One at a time, 8 films that contain gallium are examined with HSE06 in the unnamed code to find a crystal whose electron affinity comes to 3.81 eV, within 0.03 eV. The atomic positions and cell shapes come from a prior relaxation at the PBEsol level. Each candidate's band gap is known from earlier work of this kind and is shown in the following table.

```json
[
  {"candidate": "AlGaInSb3(100)", "crystal structure": "Imm2", "film": "4.4 Å", "band gap (eV)": 1.5},
  {"candidate": "Al2Ga3InSb6(10-10)", "crystal structure": "P31m", "film": "13.1 Å", "band gap (eV)": 1.3},
  {"candidate": "GaIn2As3(11-20)", "crystal structure": "P3m1", "film": "8.4 Å", "band gap (eV)": 1.6},
  {"candidate": "GaAlN2(110)", "crystal structure": "–", "film": "8 Å, Al at the surface", "band gap (eV)": 2.2},
  {"candidate": "MgGaInO4(11-20)", "crystal structure": "R3m", "film": "8.4 Å", "band gap (eV)": 3.3},
  {"candidate": "AlGa2SbAs2(11-20)", "crystal structure": "P3m1", "film": "8.2 Å", "band gap (eV)": 1.4},
  {"candidate": "ScGaO3(11-20)", "crystal structure": "R3c", "film": "10.3 Å", "band gap (eV)": 4.8},
  {"candidate": "GaIn3AsN3(11-20)", "crystal structure": "P3m1", "film": "3.6 Å", "band gap (eV)": 2.2}
]
```

Earlier results for films that contain gallium show that those with a larger band gap mostly have a smaller electron affinity, and this guides the choice among the candidates. Calculated first, GaAlN2(110) has an electron affinity of 2.67 eV. Too low, then. Moving to a smaller band gap leads to Al2Ga3InSb6(10-10) (1.3 eV), for which the calculation returns 3.82 eV. The result identifies this crystal as the one sought, which concludes the search.